## Finding the strain along [110] under uniaxial stress at which RhRe (P4/mmm) reaches a target Fermi velocity

The task is set for RhRe (P4/mmm). At which strain along [110] under uniaxial stress does its Fermi velocity come to 5.11 ×10⁵ m/s, within 0.01 ×10⁵ m/s? Calculations with vdW-DF-C09 in SIESTA 5.4.2 are used to answer this. Only the settings -1, 0, +1 and +2 % are available for runs.

A first run at -1 % gives 5.32 ×10⁵ m/s. Too high a value was returned by the first run. That run had been made at an extreme setting. For this reason the remaining candidates all lie on one side, and +1 % is taken next. The result is 5.18 ×10⁵ m/s.

A straight line through the last two results points to about +2.0 %. The closest available setting, +2 %, gives 5.11 ×10⁵ m/s. This is within the tolerance, and the search ends.